Finding a given volume per atom among crystals of three elements

The volume per atom of 15 crystals of three elements is calculated one by one with PW91 (VASP 6.6.1) until one reaches 17.4 Å³ within 0.7 Å³. Listed below: candidates and mean atomic mass (known beforehand).

```
candidate         structure  mean atomic mass (u)
PbTiO3                 Amm2                 60.61
CdHgS2                P-4m2                 94.28
TaW4Mo3                Cmmm                150.52
Hf2InC             P6_3/mmc                120.95
ScHgC2               P4/nmm                 67.39
V2InC              P6_3/mmc                 57.18
CaMgF4               P4/mmm                 23.40
CaRuO3     cubic perovskite                 37.83
KTiO3                  P4mm                 26.99
Mg2SeS                  R3m                 39.91
ZrHfO4                P-4m2                 55.62
TaAlO4                P-4m2                 45.32
AgPt3B               P6/mmm                140.78
GaInBi2              P4/mmm                150.63
CsCdCl3    cubic perovskite                 70.33
```

Among crystals of three elements, those with a higher mean atomic mass have mostly had a larger volume per atom in earlier results, so the search uses mean atomic mass as a guide.

Start with CaMgF4: 12.0 Å³. To bring the result up, PbTiO3 is calculated next, with a higher mean atomic mass of 60.61 u. It gives 13.0 Å³. This is too low, so the next candidate has a higher mean atomic mass: CdHgS2, with 94.28 u. It gives 26.6 Å³. From the last two results, linearly, target at mean atomic mass ≈ 71.50 u. CsCdCl3 comes closest with 70.33 u and gives 30.1 Å³. Against the heuristic: CsCdCl3 is further from the target. Mean atomic mass is not all that counts. Continuing. Since the value exceeds the target, the next candidate should have a lower mean atomic mass. The calculation for ScHgC2, whose mean atomic mass is 67.39 u, gives 16.8 Å³. This crystal fits. No further candidates checked.